We look for a crystal with an elastic constant C33 of 758.56 GPa within 20.00 GPa among 10 crystals of the WC type. Each candidate gets its own PET-OMat-S calculation in UPET. We start from the formation energy of the candidates, which earlier calculations provide and the following table shows.

| candidate | formation energy (eV/atom) |
|---|---|
| TaCu | 0.248 |
| NiAg | 0.283 |
| WC | -0.177 |
| TiCu | 0.093 |
| ZrHf | 0.003 |
| CuIr | 0.112 |
| NbN | -1.146 |
| WSi | -0.059 |
| TaN | -1.195 |
| WGe | 0.237 |

For crystals of the WC type, earlier results link a higher formation energy mostly to a lower elastic constant C33. We pick candidates with this in mind.

1. A first calculation for WSi yields 351.50 GPa.
2. The result falls short of the target. Next comes NbN, whose formation energy is lower at -1.146 eV/atom, and it yields 746.99 GPa.

With this the target 758.56 GPa is reached, and this crystal is our answer. The search uses two runs.